This search covered 11 crystals of space group P2/m that contain niobium and sought a bulk modulus of 205 GPa, within 5 GPa. Each candidate was calculated individually with PBEsol using the unnamed plane-wave code. The volume per atom of each candidate, known from earlier calculations, is listed below.

```json
[
  {"candidate": "Ti2TaNbW4", "volume per atom (Å³)": 16.08},
  {"candidate": "HfNbMo2N4", "volume per atom (Å³)": 10.43},
  {"candidate": "ZrNbMo2N4", "volume per atom (Å³)": 10.50},
  {"candidate": "TaNbMo2", "volume per atom (Å³)": 16.32},
  {"candidate": "NbMo3", "volume per atom (Å³)": 15.80},
  {"candidate": "Ta5Nb", "volume per atom (Å³)": 17.65},
  {"candidate": "NbWMo2", "volume per atom (Å³)": 15.88},
  {"candidate": "Nb2VRe", "volume per atom (Å³)": 15.50},
  {"candidate": "TiNbMo2", "volume per atom (Å³)": 15.86},
  {"candidate": "TiTaNb2C4", "volume per atom (Å³)": 10.73},
  {"candidate": "TaNbS5", "volume per atom (Å³)": 23.87}
]
```

Candidates were chosen according to earlier findings for crystals of space group P2/m that contain niobium, in which a larger volume per atom mostly accompanied a lower bulk modulus.

We began with NbWMo2, which gave 266 GPa.

The value lay above the target, and the search moved to a larger volume per atom. The candidate Ta5Nb, with a volume per atom of 17.65 Å³, gave 203 GPa.

The search among crystals ended here, as this candidate matched the target within the tolerance.